# Finding the biaxial strain in the (0001) plane that gives WMoSe4 (P-6m2) the wanted maximum zone-centre phonon frequency without LO shift

Using LDA in SIESTA, we look for the biaxial strain in the (0001) plane at which the maximum zone-centre phonon frequency without LO shift of WMoSe4 (P-6m2) equals 342.72 cm⁻¹ to within 0.50 cm⁻¹. Keep in mind that calculations are available only at -1.2, 0, +1.2 and +2.4 %, so the answer has to be one of these settings.

At -1.2 %, the first calculation yields 353.29 cm⁻¹. Result of the first run, at an extreme setting: too high. Settings on one side are therefore excluded, and +1.2 % is run next. It gives 346.48 cm⁻¹. The linear estimate through the last two runs is about +2.5 %. At +2.4 %, the nearest setting available, the result is 342.82 cm⁻¹. That is within the tolerance, which ends the search after three runs.